## A search over crystals of space group P3m1 that contain nitrogen for a chosen value of mean nearest-neighbour distance

To find a mean nearest-neighbour distance of 2.16 Å, within 0.03 Å, among 9 crystals of space group P3m1 that contain nitrogen, we calculate the mean nearest-neighbour distance of single candidates in turn, with LDA in GPAW.

The following table gives the mean atomic mass of all candidates, known before the search begins.

| candidate | mean atomic mass (u) |
|---|---|
| GaH2N | 21.4 |
| AlBAsN | 31.7 |
| ScAlGaN3 | 30.6 |
| Y2AlInN4 | 47.0 |
| AlH2N | 10.8 |
| Ga3AsPN | 54.8 |
| Ga2PN | 46.1 |
| AlSbAsN | 59.4 |
| InH2N | 32.7 |

A useful guide comes from earlier results for crystals of space group P3m1 that contain nitrogen. Those with a higher mean atomic mass mostly have a larger mean nearest-neighbour distance, so we pick candidates with this in mind.

We begin with Y2AlInN4, for which the calculation gives 2.06 Å. The value lies below the target. Moving to a higher mean atomic mass, we calculate Ga3AsPN, whose mean atomic mass is 54.8 u, and get 2.18 Å. This is our crystal: Ga3AsPN gives 2.18 Å, which meets the target of 2.16 Å. The search took two runs.